We want the volume per atom of Sn2SeS3 (P3m1) to equal 21.15 Å³, within 0.10 Å³. The setting we vary is the pressure. Each run is a MACE-MPA-0+D3(BJ) calculation in MACE. Keep in mind that only a few settings are available. They are 0, 1, 2 and 4 GPa.

At 0 GPa, the first calculation yields 23.33 Å³. The current value is too high. Here the physics helps, since pressure lowers the volume per atom. The next setting is therefore 2 GPa. It gives 22.08 Å³. Draw a straight line through the last two runs. It reaches the target at about 3.5 GPa. The nearest available setting is 4 GPa, which gives 21.15 Å³. We have hit the target within the tolerance. The search is over.

Here are all the runs from this text, one per row, in the order they were made.

```json
[
  {"pressure (GPa)": 0, "volume per atom (Å³)": 23.33},
  {"pressure (GPa)": 2, "volume per atom (Å³)": 22.08},
  {"pressure (GPa)": 4, "volume per atom (Å³)": 21.15}
]
```